We searched for the biaxial strain in the (001) plane that brought the strain normal to the plane of AlGa5As6 (Cm) to 0.828 %, to within 0.080 %, using GFN1-xTB calculations in tblite 0.8.0. Only a fixed set of settings was available for the simulations: -1, -0.5, +0.5 and +1 %.

A first calculation at -0.5 % yielded 0.418 %. With the current value too low, the search drew on a basic fact: a crystal that is stretched in a plane usually gets thinner across it. Following it, the next run was made at -1 % and gave 0.831 %. With that, the target of 0.828 % was met, and the search stopped.